### The band gap of SnC (P6_3mc) as a function of strain along [0001] under uniaxial stress

The aim is to find the strain along [0001] under uniaxial stress that brings the band gap of SnC (P6_3mc) to 0.93 eV, within 0.01 eV. Each run is a PBEsol calculation in VASP 6.6.1. For reference, the available settings are -1.2, 0, +1.2 and +2.4 %, and no others.

The first run, at 0 %, gives 0.87 eV. That lies too low. To see how the value responds, a second run follows at +2.4 %, giving 0.66 eV. A linear estimate from the last two runs puts the target near -0.7 %. The closest setting that can be used is -1.2 %, and it gives 0.93 eV. That is close enough to the target of 0.93 eV, and the search stops here.

The following table gathers these runs in the sequence in which they were performed.

```
strain (%)  band gap (eV)
0                    0.87
2.4                  0.66
-1.2                 0.93
```